Which of 9 crystals of space group R-3m that contain bismuth has a maximum zone-centre phonon frequency without LO shift of 204.66 cm⁻¹, within 10.00 cm⁻¹? To find out, we calculate the maximum zone-centre phonon frequency without LO shift with PET-MAD-S 1.6 in UPET for one candidate after another. We already have the mean nearest-neighbour distance of every candidate from earlier calculations. These values are:

| candidate | mean nearest-neighbour distance (Å) |
|---|---|
| CuBiCl4 | 2.43 |
| Zn6InBi | 2.66 |
| KBiO2 | 2.52 |
| GaInBi2 | 3.01 |
| CuBiH4 | 1.85 |
| Zn6AlBi | 2.64 |
| MgSn2Bi2 | 3.07 |
| Bi4TeSe3 | 3.08 |
| AgBiSe2 | 2.90 |

For crystals of space group R-3m that contain bismuth, earlier results suggest that a larger mean nearest-neighbour distance usually comes with a lower maximum zone-centre phonon frequency without LO shift, and the search follows this. For the first candidate, CuBiH4, the maximum zone-centre phonon frequency without LO shift comes out as 1480.81 cm⁻¹. Since the result exceeds the target, the next choice is GaInBi2, whose mean nearest-neighbour distance of 3.01 Å is larger. It yields 104.12 cm⁻¹. A linear estimate from the last two results points to a mean nearest-neighbour distance of about 2.93 Å. The closest candidate left is AgBiSe2, at 2.90 Å. It gives 154.75 cm⁻¹. Drawing a straight line through the last two results, we expect the target near a mean nearest-neighbour distance of 2.79 Å. Zn6InBi, with 2.66 Å, is the nearest remaining candidate and gives 206.44 cm⁻¹. This crystal is the one the search was for. It took four runs to find it.